Choosing the pressure at which LiLaCdP2 (Pmmm) attains a required lattice parameter c

At which pressure does the lattice parameter c of LiLaCdP2 (Pmmm) reach 5.651 Å, to within 0.010 Å? Calculations with PBEsol in VASP 6.6.1 are used to find out. Runs are possible at 0, 2.5, 5 and 10 GPa and at no other settings.

Starting at 0 GPa, we obtain 5.889 Å. The current value is too high. It is known that pressure usually shortens the lattice parameters, so the appropriate next step is 5 GPa, for which the value is 5.750 Å. From the last two runs, a linear estimate places the target near 8.6 GPa. The run at 10 GPa, the nearest available, yields 5.645 Å. Since this is close enough to 5.651 Å, the search ends at this point.